# Finding the biaxial strain in the (0001) plane that gives MgZnSiGeO6 (R3) a wanted volume per atom

At what biaxial strain in the (0001) plane does MgZnSiGeO6 (R3) have a volume per atom of 9.267 Å³, to within 0.040 Å³? I find out with calculations in UPET, using PET-OMat-S+D3(BJ). Only the settings -3, -1.5, 0, +1.5 and +3 % are open to calculation.

A first calculation at 0 % yields 9.478 Å³. So far the result is too high. It is known that stretching a crystal usually gives it more volume. This points me to -3 %, and that run gives 9.079 Å³. The linear estimate through the last two points is -1.6 %. Taking the nearest available setting, -1.5 %, I obtain 9.277 Å³. This result lies close enough to 9.267 Å³, and the search ends after three runs.